The task is to find the biaxial strain in the (100) plane that brings the mean nearest-neighbour distance of HfPtS4 (P2/m) to 2.4460 Å within 0.0007 Å. I use PET-MAD-S 1.6+D3(BJ) in UPET for each run. For the calculations, I am limited to -1.5, -0.75, 0, +0.75 and +1.5 %.

Starting at +1.5 %, I get 2.4473 Å.

The result is too high. I know that stretching a crystal usually moves its atoms apart, so the next setting is +0.75 %. It gives 2.4438 Å. No setting meets the tolerance. +0.75 % and +1.5 % are neighbours and bracket the target of 2.4460 Å, yet both miss it. I take +1.5 % as the closest, with 2.4473 Å, and note that linear interpolation puts the target at about +1.22 %.